For SiC5 (P3m1), the question is which biaxial strain in the (0001) plane gives a band gap of 0.765 eV, to within 0.040 eV. It is answered with PBE calculations in FLEUR MaX-R8.1. The crystal structures had been relaxed beforehand with PBEsol. Only the following settings can be calculated: -1.5, -0.75, 0, +0.75 and +1.5 %.

A first run at 0 % yields 1.149 eV.

This lies above the target, and one point gives no direction. A second run at -1.5 % returns 0.760 eV. That meets the target of 0.765 eV within the tolerance, and the search stops after two runs.